**How to pick, from films that contain tin, a crystal with a chosen surface energy**

Using SevenNet-l3i5 in SevenNet, we calculate the surface energy of one candidate at a time, looking among 12 films that contain tin for one that gives 0.937 J/m² within 0.040 J/m².

Before we start, it helps to look at the mean nearest-neighbour distance of each candidate, which is known from earlier calculations.

| candidate | crystal structure | film | mean nearest-neighbour distance (Å) |
|---|---|---|---|
| Ag3Sn(100) | Pmmn | 4.9 Å | 2.962 |
| MgSnAs2(11-20) | R3m | 8.6 Å | 2.588 |
| Ge2SnN4(010) | P2_1/m | 8.1 Å | 1.857 |
| Rh2Sn(010) | Pnma | 4.2 Å | 2.657 |
| SnGeSiC(11-20) | P3m1 | 7.4 Å | 2.044 |
| GeSnO4(010) | Cmmm | 13.1 Å | 1.957 |
| Mg2SnS3(010) | Immm | 5.5 Å | 2.526 |
| LiAuSn(11-20) | P6_3/mmc | 9.5 Å | 2.776 |
| TiCo2Sn(110) | Heusler | 8.5 Å | 2.533 |
| LiSn(110) | P2/m | 5.4 Å | 2.935 |
| ZnSnO3(001) | C2/m | 7.5 Å | 1.979 |
| Cu2AuSn(100) | Ama2 | 6.7 Å | 2.605 |

When we look at earlier results for films that contain tin, a larger mean nearest-neighbour distance tends to go with a lower surface energy. That gives us a sensible way to choose.

First up is MgSnAs2(11-20), for which we obtain 0.403 J/m². Too low. The next candidate should have a smaller mean nearest-neighbour distance, so we take SnGeSiC(11-20), at 2.044 Å, and get 0.831 J/m². A linear estimate from the last two results suggests a mean nearest-neighbour distance of about 1.909 Å. Among the crystals still left, GeSnO4(010) is nearest, at 1.957 Å. Its result is 0.929 J/m². We are now close enough to the target of 0.937 J/m², and this crystal is the one we wanted.